# Tuning the density of CsRbH2 (P4/mmm) by biaxial strain in the (110) plane

Which biaxial strain in the (110) plane gives CsRbH2 (P4/mmm) a density of 3.914 g/cm³, within 0.010 g/cm³? Runs with PBEsol in Quantum ESPRESSO 7.5 settle it. The search is limited to -2.4, -1.2, 0, +1.2 and +2.4 %, as runs at other settings are not possible.

Starting at +1.2 % gives 3.774 g/cm³. The value so far is too low. Since stretching a crystal usually lowers its density, the next setting is 0 %. It gives 3.841 g/cm³. By a straight line through the last two points, the target lies at about -1.3 %. -1.2 % is the nearest setting and gives 3.912 g/cm³. This is within the tolerance of the target, so the search ends.